For TaW3 (Pm-3n), we vary the biaxial strain in the (110) plane and calculate the in-plane stress with PBEsol in GPAW 26.7.0 until it meets 3.755 GPa, within 0.800 GPa. The available runs cover -2, -1, +1 and +2 % and no other settings.

We start at +2 % and obtain 7.769 GPa. Because more stretching needs more tensile stress, a result that is too high points to -1 % as the next setting. That run gives -4.260 GPa.

A linear estimate from the last two runs puts the target near +1.0 %. We run at +1 %, the closest available setting, and obtain 3.977 GPa. The target of 3.755 GPa is met within the tolerance, so no further run is needed.